Selecting from crystals of space group R-3m by longitudinal speed of sound

Among 12 crystals of space group R-3m, we look for a longitudinal speed of sound of 3.282 km/s, allowing a tolerance of 0.100 km/s. The longitudinal speed of sound is computed with PET-OMat-S in UPET 0.3.1, one candidate at a time.

As a starting point, the table below gives the volume per atom of each candidate, taken from earlier calculations.

\begin{tabular}{lr}
\hline
candidate & volume per atom (Å³) \\
\hline
Sr2PdPt3 & 20.5 \\
HgPSe2 & 22.2 \\
Mn2Fe3Co3 & 11.4 \\
Cu3Rh & 12.6 \\
CoIr3W2 & 14.7 \\
Mn2TeS & 19.1 \\
Sr2Pd3Pt & 20.7 \\
FeCoPt2 & 13.8 \\
Zr2Ru3N5 & 10.5 \\
Ta5W2C7 & 11.0 \\
CoPdSe2 & 18.6 \\
Ta2Mo3 & 16.7 \\
\hline
\end{tabular}

Earlier results for crystals of space group R-3m show that those with a larger volume per atom mostly have a lower longitudinal speed of sound. This tendency guides the choice among the candidates.

1. A first calculation for Ta2Mo3 yields 5.186 km/s.
2. The value exceeds the target, so we turn to a larger volume per atom and calculate HgPSe2 (22.2 Å³), which yields 3.233 km/s.

This crystal is therefore the one that was sought, and the search ends after two runs.